Tuning the band gap of K4ZnAs2 (R-3m) by means of the biaxial strain in the (0001) plane

The aim here is to find the biaxial strain in the (0001) plane at which K4ZnAs2 (R-3m) has a band gap of 0.715 eV, within 0.005 eV, using PBEsol calculations in Quantum ESPRESSO. The permitted settings are fixed at -1, 0, +1 and +2 %, and no other values can be requested.

At 0 %, the initial run yields 0.785 eV.
The result exceeds the target. To establish the direction, a further run is made at +1 %, returning 0.747 eV.
A linear estimate from the last two results puts the target at roughly +1.8 %, so the next run is at +2 %. It gives 0.716 eV.
This lies within the tolerance, so the search ends.

For reference, the runs are tabulated below in the sequence in which they were made.

| strain (%) | band gap (eV) |
|---|---|
| 0 | 0.785 |
| 1 | 0.747 |
| 2 | 0.716 |